The biaxial strain in its plane at which Al2NCl (single layer) has a film height of 5.51 Å (tolerance 0.02 Å) is determined from a series of PET-OMAD-S calculations with UPET 0.3.1. Calculations are available only at 0, +0.75, +1.5 and +3 %.

Starting at 0 %, the value obtained is 5.69 Å.

The value from the first run, taken at the outermost setting, was too high. This left one side of the range open, and +1.5 % was tried next, with the result 5.51 Å.

This is within the tolerance of the target, and the search ends.